### Finding the strain along [11-20] under uniaxial stress that gives GeSnTe2 (R-3m) the wanted volume per atom

This search looks for the strain along [11-20] under uniaxial stress that gives GeSnTe2 (R-3m) a volume per atom of 28.56 Å³, within 0.02 Å³. All runs use PBEsol in VASP 6.6.1. Runs can only be done at the following settings: -1, 0, +1 and +2 %.

At 0 %, the first calculation gives 28.34 Å³. Running +1 % next gives 28.47 Å³. The choice of side comes from the fact that stretching a crystal usually gives it more volume, and the value before it was too low. A straight line through the last two runs reaches the target at about +1.7 %. The nearest available setting is +2 %, which gives 28.56 Å³. That lands within the tolerance, so we are done after three runs.